**Biaxial strain in the (100) plane as a route to a target in-plane stress in HfTiO4 (Pmc2_1)**

Which biaxial strain in the (100) plane gives HfTiO4 (Pmc2_1) an in-plane stress of -0.67 GPa, within 0.08 GPa, is determined here by calculations with r2SCAN in the unnamed code. Runs could be performed at -1.5, -0.75, +0.75 and +1.5 % and at no other settings.

A first calculation at -0.75 % gives -0.42 GPa.

The value so far was too high. Since more stretching needs more tensile stress, the next run moved to -1.5 %, which gave -0.62 GPa. Since this is within the tolerance of the target value, the search was complete after two runs.